Which of 10 crystals of three elements has an effective electron mass of 0.249 mₑ, within 0.020 mₑ? We calculate the effective electron mass with LDA in ABINIT, one candidate at a time. All structures enter these calculations after a prior relaxation with PBEsol. The starting point is the minimum direct gap of each candidate, which earlier calculations supply as follows.

```
candidate                  minimum direct gap (eV)
ScAl3O6 (R3)                                   5.2
BaTeO4 (F-43m)                                 2.0
ZnPbO2 (P4/nmm)                                1.1
BaZrO3 (cubic perovskite)                      3.3
Hf2Si3C5 (P3m1)                                1.3
GaAlSb2 (I-42d)                                0.6
WTeO6 (P4/mmm)                                 1.1
MgZnSe2 (P3m1)                                 1.5
Si2CO6 (C2)                                    6.3
InBN2 (P-4m2)                                  0.9
```

Earlier results for crystals of three elements show that those with a larger minimum direct gap mostly have a larger effective electron mass. This guides the choice of candidates.

A first calculation, for Hf2Si3C5, returns 0.713 mₑ. Too high a value calls for a smaller minimum direct gap. With 0.6 eV, GaAlSb2 fits, and its calculation yields 0.036 mₑ. Drawing a straight line through the two latest results, we expect the target at a minimum direct gap of roughly 0.8 eV. InBN2, with 0.9 eV, lies nearest among the rest. It yields 0.180 mₑ. We are below the target and move to ZnPbO2, whose minimum direct gap of 1.1 eV is larger. This gives 0.259 mₑ. After four runs, ZnPbO2 yields 0.259 mₑ and so meets the target.